The task is to find, among 9 crystals of space group P-43m, a crystal with a refractive index of 2.80, within 0.02. Each candidate is calculated in turn with LDA in VASP 6.6.1. From earlier calculations we already know the band gap of each candidate:

| candidate | band gap (eV) |
|---|---|
| Zn4Se3S | 1.42 |
| GaAl3N4 | 3.35 |
| Zn4SeS3 | 1.83 |
| Na5Li3Te4 | 2.39 |
| MgBe3Te4 | 1.92 |
| Mg3BeTe4 | 2.44 |
| InB3N4 | 3.41 |
| SiSn3C4 | 1.70 |
| Si3SnC4 | 1.74 |

Earlier results for crystals of space group P-43m show that those with a larger band gap mostly have a lower refractive index. We use this to guide the choice.

1. We start with MgBe3Te4, whose refractive index comes out as 2.66.
2. The value falls short, so we look for a smaller band gap. SiSn3C4 has 1.70 eV and gives 2.99.
3. The last two results, joined by a straight line, call for a band gap of about 1.83 eV. We take Zn4SeS3, the nearest remaining match at 1.83 eV, and get 2.54.
4. From a straight line through the last two points, the target should sit at a band gap of about 1.75 eV. Si3SnC4, at 1.74 eV, is the closest one left and gives 2.80.

That matches the target of 2.80, so this is the crystal we were looking for, found after four runs.